Picking one of the crystals of three elements by its maximum zone-centre phonon frequency without LO shift

Which of these 9 crystals of three elements has a maximum zone-centre phonon frequency without LO shift of 285.16 cm⁻¹, within 20.00 cm⁻¹? To find out, I calculate the maximum zone-centre phonon frequency without LO shift for one candidate at a time with PBE in the unnamed code. The mean atomic mass of each candidate is already known and is listed below.

<table>
<tr><th>candidate</th><th>structure</th><th>mean atomic mass (u)</th></tr>
<tr><td>TaSeO</td><td>Cmmm</td><td>92</td></tr>
<tr><td>Ge3Sn3N8</td><td>R-3m</td><td>49</td></tr>
<tr><td>Zn2BrCl3</td><td>P-6m2</td><td>53</td></tr>
<tr><td>YScN2</td><td>C2</td><td>40</td></tr>
<tr><td>CdPb2Cl6</td><td>I4/mmm</td><td>82</td></tr>
<tr><td>Sc3Al2N5</td><td>I4/mmm</td><td>26</td></tr>
<tr><td>Zn3TeS2</td><td>I-4m2</td><td>65</td></tr>
<tr><td>NbSiC2</td><td>P-4m2</td><td>36</td></tr>
<tr><td>GaInTe3</td><td>P6_3/mmc</td><td>113</td></tr>
</table>

In earlier results for crystals of three elements, the ones with a higher mean atomic mass were mostly the ones whose maximum zone-centre phonon frequency without LO shift was lower, and that guided the order of the search. The first calculation, for Sc3Al2N5, gave 773.56 cm⁻¹. Too high, so the search moved to a higher mean atomic mass. The next candidate, CdPb2Cl6 with 82 u, gave 234.30 cm⁻¹. That is too low, so the next candidate has a lower mean atomic mass: Zn3TeS2, with 65 u. It gave 290.14 cm⁻¹. Since that is close enough to 285.16 cm⁻¹, this crystal is the one the search was meant to find, and the search ends after three runs.